## The biaxial strain in the (0001) plane needed for a chosen mean nearest-neighbour distance in ZnS (P6_3mc)

Target: a mean nearest-neighbour distance of 2.350 Å for ZnS (P6_3mc), with a tolerance of 0.004 Å. We vary the biaxial strain in the (0001) plane and calculate each case with MACE-MPA-0 in MACE 0.3.16. The available runs are at -4.5, -3, -1.5 and 0 % only.

The first run, at 0 %, gives 2.359 Å.

The current value is too high, and stretching a crystal usually moves its atoms apart. So the next run uses -1.5 %. The result is 2.339 Å.

The two neighbouring settings -1.5 % and 0 % give results on either side of 2.350 Å, and both are outside the tolerance. 0 % is the nearer of the two, with 2.359 Å. If we connect the two results with a straight line, it meets 2.350 Å at about -0.7 %.